# Finding the pressure at which AgAsSe2 (R-3m) reaches a given lattice parameter c

I looked for the pressure at which the lattice parameter c of AgAsSe2 (R-3m) comes to 19.4766 Å, within 0.0100 Å, using r2SCAN in VASP 6.6.1. The setup allows runs at 0, 0.5, 1, 1.5 and 2 GPa and at no other settings.

Starting at 0 GPa gives 19.5889 Å. The value so far is too high. Since pressure usually shortens the lattice parameters, the next run was 1 GPa, which gave 19.4746 Å. That is within the tolerance of the target, so the search ends here. Between the runs, interpolation gives 19.4766 Å at about 0.983 GPa.